We sought the biaxial strain in the (0001) plane at which the mean nearest-neighbour distance of WMoN2 (P3m1) reached 2.1472 Å to within 0.0008 Å, using PBE calculations in Quantum ESPRESSO. Runs were possible only at -2.4, -1.6, -0.8 and 0 %.

At -0.8 %, the first result was 2.1572 Å. -1.6 % came next and gave 2.1519 Å. It was chosen because the value had been too high and stretching a crystal usually moves its atoms apart. Following a straight line through the previous two runs to about -2.31 %, we ran at the nearest setting, -2.4 %, and obtained 2.1468 Å. It was within the tolerance, so the search stopped there.